This search looks among 15 crystals that contain gallium for one with a minimum direct gap of 5.18 eV, within 0.10 eV. Candidates are calculated one by one with PBE0@PBE in GPAW. The structures used here were relaxed with PBEsol before these calculations were made.

The mean atomic mass is known for all candidates. It is listed below.

\begin{tabular}{lr}
\hline
candidate & mean atomic mass (u) \\
\hline
GaInP2 (Pmn2\_1) & 62 \\
AlGaB2N4 (Amm2) & 22 \\
Al5GaP6 (Pm) & 33 \\
LuAlGa2O6 (R3) & 44 \\
Y2GaInN4 (P2/m) & 52 \\
Ga3InO6 (R3) & 42 \\
AlGaInN3 (P3m1) & 42 \\
Y3GaO6 (Cmc2\_1) & 43 \\
AlGaB2N4 (P-42m) & 22 \\
AlGa5As6 (P3m1) & 69 \\
Al3Ga2InP6 (Pm) & 43 \\
Ga2AsP (F-43m) & 61 \\
Al4GaP5 (Cm) & 33 \\
Ga2SnO4 (Ama2) & 46 \\
GaBiS3 (P2\_1/m) & 75 \\
\hline
\end{tabular}

Among crystals that contain gallium, a higher mean atomic mass mostly goes with a smaller minimum direct gap. This follows from earlier results and guides the search.

The first candidate is Al4GaP5. Its minimum direct gap comes out at 3.46 eV. Since the value is too low, we move to a lower mean atomic mass. The candidate is AlGaB2N4 (Amm2) (22 u), which gives 5.20 eV. The result is close enough to the target of 5.18 eV. This crystal is the answer, found after two runs.